## Finding the pressure that gives PbTiO3 (P4mm) the wanted band gap

Using r2SCAN in GPAW 26.7.0, I search for the pressure at which the band gap of PbTiO3 (P4mm) equals 1.901 eV, within 0.010 eV. I can only run the calculation at the following settings: 0, 4, 8 and 16 GPa.

At 16 GPa the calculation gives 1.825 eV. My first run used a setting at the end of the range, and its value came out too low. Only settings on one side remain, so I try 8 GPa next, which gives 1.904 eV. That is close enough to the target of 1.901 eV, and I stop after two runs. If I interpolate between the runs, the value of exactly 1.901 eV lies at about 8.30 GPa.